Runs with r2SCAN in VASP 6.6.1 are used to find the biaxial strain in the (010) plane at which the volume per atom of AlGa3As3P (Cm) equals 22.64 Å³ within 0.04 Å³. Calculations are available only at the following settings: 0, +0.8, +1.6 and +2.4 %.

A first calculation at 0 % yields 22.13 Å³. The value so far is too low. Since stretching a crystal usually gives it more volume, the next run moves to +1.6 %, which gives 22.66 Å³. This meets the target: at +1.6 % the value is 22.66 Å³, after two runs.